The objective was a Young's modulus of 331 GPa, within 10 GPa, from one of 12 crystals of space group Pmm2. Candidates were calculated one after another in MACE with MACE-MPA-0.

The table below records the volume per atom of each candidate, as obtained in earlier calculations.

<table>
<tr><th>candidate</th><th>volume per atom (Å³)</th></tr>
<tr><td>TiNbW2C4</td><td>10.7</td></tr>
<tr><td>FeCo2Ni4Au</td><td>12.0</td></tr>
<tr><td>Zn3Ni3Pb2</td><td>17.3</td></tr>
<tr><td>Ni3Au3Sn2</td><td>16.4</td></tr>
<tr><td>MnFe2CoPd8</td><td>14.6</td></tr>
<tr><td>AlBSbAs</td><td>20.4</td></tr>
<tr><td>ZrHfNb2N4</td><td>11.3</td></tr>
<tr><td>NbVN2</td><td>10.0</td></tr>
<tr><td>NiCu2Ir</td><td>12.4</td></tr>
<tr><td>AlInSbP</td><td>27.6</td></tr>
<tr><td>Zr4Hf3Pb</td><td>23.1</td></tr>
<tr><td>AlAg6Sn</td><td>18.3</td></tr>
</table>

For crystals of space group Pmm2, earlier results indicated that the Young's modulus was mostly lower where the volume per atom was larger. The search made use of this.

Ni3Au3Sn2 was calculated first. Its Young's modulus came out at 44 GPa.

Too low. The next candidate, NbVN2, had a smaller volume per atom (10.0 Å³) and gave 336 GPa.

The requirement was met, and no further crystals were examined.